Task: find the pressure at which TiAl (P4/mmm) has a volume per atom of 15.09 Å³, give or take 0.05 Å³. Each run uses PBEsol in VASP. Runs are only possible at 0, 2, 4, 6 and 8 GPa.

A first calculation at 8 GPa gives 14.86 Å³. The current value is too low. It is known that pressure lowers the volume per atom. This points towards 6 GPa, which gives 15.07 Å³. This meets the target of 15.09 Å³. We stop here.